Among 14 crystals that contain silver, I am looking for one with an effective electron mass of 0.507 mₑ, within 0.030 mₑ. I calculate the effective electron mass one candidate at a time with PBE in VASP. I start from earlier calculations, which give the band gap for every candidate:

```
candidate    structure  band gap (eV)
Al2CuAgSe4         I-4          0.864
Li6AgBiO6         R-3m          0.621
ScAg3Bi2Se6      P-3m1          0.524
TaAgN2            R-3m          0.819
CuAg3Br4         P-43m          0.551
TaNbAg2O6         C2/c          2.209
LuAgO2            R-3m          0.731
TaAg2AsO6          R-3          1.310
Cs2AgSbCl6       Fm-3m          1.379
Ag3Br2Cl         P-3m1          0.727
ScAgTeS             P1          1.191
MgAg2SiS4       Pmn2_1          1.602
LiAgGeO3          Pmm2          0.595
Ag2ICl            R-3m          0.636
```

Earlier results for crystals that contain silver indicate that the effective electron mass tends to be larger when the band gap is larger, so I chose candidates with this in mind. I started with Ag2ICl. Its effective electron mass comes out as 0.198 mₑ. Since the result is too low, I moved to TaAg2AsO6, whose band gap is larger at 1.310 eV. The result is 0.491 mₑ. This crystal is the one that matches the target of 0.507 mₑ, so the search is complete.